## Finding the thickness of a film with (10-10) faces that gives Al3Pt2 (P-3m1) a chosen mean nearest-neighbour distance

At which thickness of a film with (10-10) faces does the mean nearest-neighbour distance of Al3Pt2 (P-3m1) come to 2.4514 Å, within 0.0020 Å? I answered this with calculations using PET-MAD-S 1.6 in UPET 0.3.1. Only 3.6, 7.3, 10.9 and 14.6 Å can be used as settings.

I started at 14.6 Å, which gives 2.4861 Å. First run: an extreme setting, and the value is too high. There is nothing further out in that direction, so the search moves the other way. 10.9 Å gives 2.4792 Å.

Since the last step did not go far enough, I moved on to 7.3 Å and obtained 2.4670 Å. The last step went in the right direction but not far enough, so I continued to 3.6 Å. It gives 2.4504 Å. The value is within the tolerance, so the search was complete after four runs.

The following table gives the complete sequence of runs described above.

| thickness (Å) | mean nearest-neighbour distance (Å) |
|---|---|
| 14.6 | 2.4861 |
| 10.9 | 2.4792 |
| 7.3 | 2.4670 |
| 3.6 | 2.4504 |